The task is to find, among 15 crystals that contain carbon, one with a density within 0.300 g/cm³ of 6.771 g/cm³. Each candidate requires a separate WC calculation in Quantum ESPRESSO.

For every candidate the mean atomic mass is available in advance:

| candidate | mean atomic mass (u) |
|---|---|
| YAlCO (P6_3mc) | 35.97 |
| TaNbCN (P-6m2) | 74.97 |
| Ta2V2CN (P3m1) | 81.63 |
| NbWSiC (P3m1) | 79.21 |
| TiC (P6_3/mmc) | 29.94 |
| TaVCN (P-6m2) | 64.48 |
| HfSiC2 (P6_3mc) | 57.65 |
| TiC (rock salt) | 29.94 |
| SiGeC4N8 (P-43m) | 18.63 |
| YInCO (P6_3mc) | 57.93 |
| Sc3SnC (Pm-3m) | 53.12 |
| InC (P6_3/mmc) | 63.42 |
| VC (rock salt) | 31.48 |
| LaNi2B2C (I4/mmm) | 48.32 |
| TiCrC (R3m) | 37.29 |

Among crystals that contain carbon, a higher mean atomic mass has in earlier results mostly gone with a higher density. The choice of candidates follows this rule.

Starting with TiC (P6_3/mmc), the calculated density is 4.191 g/cm³.

Since the value lies below the target, Sc3SnC is chosen for its higher mean atomic mass of 53.12 u. It yields 4.887 g/cm³.

The value is below the target, which calls for a higher mean atomic mass. TaVCN, at 64.48 u, gives 9.275 g/cm³.

A linear estimate gives about 58.00 u for the mean atomic mass required. Among the candidates not yet calculated, YInCO is closest at 57.93 u. Its result is 6.241 g/cm³.

Too low. Next: InC, with a higher mean atomic mass (63.42 u). Result: 6.589 g/cm³.

This crystal is the one sought, and the search ends after five runs.